Among 13 crystals of space group R3, I wanted to find one with a minimum direct gap of 5.43 eV, allowing 0.20 eV. Rather than calculating all of them, I computed the minimum direct gap with PBE0 in VASP for one candidate after another. The atomic positions and cell shapes are those obtained by an earlier relaxation with PBEsol.

To guide the search, I use the mean atomic mass, which is known for all candidates and given below.

| candidate | mean atomic mass (u) |
|---|---|
| Hf3Ge3N8 | 61.82 |
| Ge3Sn3N8 | 49.01 |
| Sc3GaO6 | 30.06 |
| Lu4ScAl2GaO12 | 53.03 |
| AlGa2InO6 | 37.72 |
| Y3ScO6 | 40.77 |
| Cd2GeSnO6 | 51.22 |
| Ga2InBiO6 | 55.92 |
| Sc2AlBiO6 | 42.19 |
| La3ScO6 | 55.77 |
| ScGa2InO6 | 39.52 |
| Al3GaO6 | 24.67 |
| TiFe2PbO6 | 46.28 |

My choice is guided by earlier results for crystals of space group R3, in which those with a higher mean atomic mass mostly show a smaller minimum direct gap. For Ge3Sn3N8, the first candidate, I obtain 2.68 eV. This is too low, so I turned to a crystal with a lower mean atomic mass: Al3GaO6, whose mean atomic mass is 24.67 u. It gives 7.54 eV. On a linear estimate, the target corresponds to a mean atomic mass of about 35.24 u. Among the candidates not yet tried, AlGa2InO6 is closest with 37.72 u. Its result is 5.40 eV. That matches the target of 5.43 eV, and the search among the crystals is complete.